# Pressure needed to reach a target density in Pd4SiGe (P-6m2)

For Pd4SiGe (P-6m2), the question is which pressure gives a density of 10.435 g/cm³, within 0.020 g/cm³. Calculations with PET-MAD-S 1.6, run in UPET, are used to answer it. Calculations are available only at the following settings: 0, 1.5, 3, 4.5 and 6 GPa.

Run one is made at 0 GPa. It gives 10.060 g/cm³. The value so far is too low. Since pressure raises the density, the next setting to try is 3 GPa, which gives 10.246 g/cm³. A linear estimate from the last two results puts the target near 6.0 GPa. We run the closest available setting, 6 GPa, and obtain 10.422 g/cm³. This meets the target within the tolerance, and the search stops after three runs.